The following runs, performed with EAM in LAMMPS, seek the pressure that brings the volume per atom of V (bcc) to 12.74 Å³, with a tolerance of 0.06 Å³. Calculations are available only at the following settings: 0, 5, 10 and 20 GPa.

Starting at 0 GPa, the value obtained is 13.91 Å³. So far the result is too high. It is known that pressure lowers the volume per atom. The search therefore moves to 10 GPa, which yields 13.20 Å³. Linear estimation from the two latest results suggests a setting of about 16.5 GPa. The nearest one available, 20 GPa, returns 12.71 Å³. The deviation from the target is within the tolerance, and the search stops here.